Searching among crystals that contain yttrium for a crystal with a target density

This experiment searches 13 crystals that contain yttrium for a density of 3.8 g/cm³, allowing 0.2 g/cm³ either way. Each candidate is calculated separately with PBE, using VASP.

The following table lists the candidates with their mean atomic mass, which is known beforehand.

```
candidate	structure	mean atomic mass (u)
YAl3N4	P3m1	28.2
CaYScO4	I4mm	34.0
KYS2	R-3m	48.0
YAlGa2N4	Pm	38.9
YMn6Ge5Sn	P-6m2	69.3
Y4P3S	Pm-3m	60.1
YAlInN3	Cm	45.5
LaYN2	R-3m	64.0
YSc3Al2N6	Pmm2	30.1
Y4Ga3BN8	Pm	43.0
Y2SiGeO7	Pm	35.5
YMg	CsCl type	56.6
YMgAuPb	F-43m	129.3
```

A guide for the search comes from earlier results for crystals that contain yttrium. Within this group, a higher mean atomic mass mostly goes with a higher density.

The first candidate is YAlGa2N4, with a density of 5.0 g/cm³.

Because the last result exceeds the target, YAl3N4 is taken next for its lower mean atomic mass of 28.2 u. Its result is 3.8 g/cm³.

The deviation is within the tolerance. The crystal sought has therefore been found after two runs.